# Lattice parameter a of GaN (wurtzite) as a function of pressure

This section determines, by PBEsol calculations in Quantum ESPRESSO 7.5, the pressure for which the lattice parameter a of GaN (wurtzite) is 3.166 Å, within 0.002 Å. No settings other than 0, 1.5, 3, 4.5 and 6 GPa are accessible to calculation.

At 0 GPa, the first run yields 3.183 Å.

At this stage the result was too high. It is known that pressure usually shortens the lattice parameters. Accordingly, the search moved to 3 GPa, where the calculated value was 3.167 Å. This satisfies the tolerance. In total the search comprised two runs.